# Tuning the mean nearest-neighbour distance of HfWSiC (R3m) by biaxial strain in the (0001) plane

The question is at which biaxial strain in the (0001) plane the mean nearest-neighbour distance of HfWSiC (R3m) comes to 2.2831 Å to within 0.0005 Å. It is answered by calculations with PET-OMAD-S in UPET. Calculations can be carried out at the following settings only: -3, -2, -1 and 0 %.

First setting: -1 %. Result: 2.2792 Å.

The current result is too low. It is known that stretching a crystal usually moves its atoms apart, so the search moves to 0 %, where the value is 2.2834 Å. This is within the tolerance, and the search ends.